We determine the share of Hf replaced by W at which the lattice parameter c of HfO2 (P4_2/nmc) reaches 5.216 Å within 0.006 Å, using PET-OMat-S calculations in UPET 0.3.1. Calculations are available only at the following settings: 0, 6.25, 12.5 and 25 %.

At 25 %, the initial calculation yields 5.130 Å. With the first result, obtained at the end of the range, lying below the target, the remaining candidates all lie on one side. 12.5 % follows and yields 5.190 Å.

A straight line through the last two runs reaches the target at about 7.1 %. The nearest available setting, 6.25 %, gives 5.216 Å. As this is within tolerance of the target value, no further runs are needed.